# A search over pressure for a target density in ZnO (rock salt)

This protocol describes a search for the pressure at which the density of ZnO (rock salt) equals 7.09 g/cm³ within 0.02 g/cm³. All runs use PBEsol in VASP. No settings other than 0, 3, 6 and 12 GPa can be used for a run.

We start at 0 GPa and obtain 6.92 g/cm³. Known from physics: pressure raises the density. With the current value too low, the search moves to 6 GPa and obtains 7.13 g/cm³. The target is enclosed by the runs at 0 GPa and 6 GPa. We therefore take 3 GPa, between the two, and obtain 7.03 g/cm³. The search ends without a match. The settings 3 GPa and 6 GPa are neighbours, and the target of 7.09 g/cm³ lies between their results, but neither result is within the tolerance. The closer of the two is 6 GPa, with 7.13 g/cm³. A straight line between the two results reaches the target at about 4.8 GPa.

The following table summarises the runs in the sequence in which they were performed.

| pressure (GPa) | density (g/cm³) |
|---|---|
| 0 | 6.92 |
| 6 | 7.13 |
| 3 | 7.03 |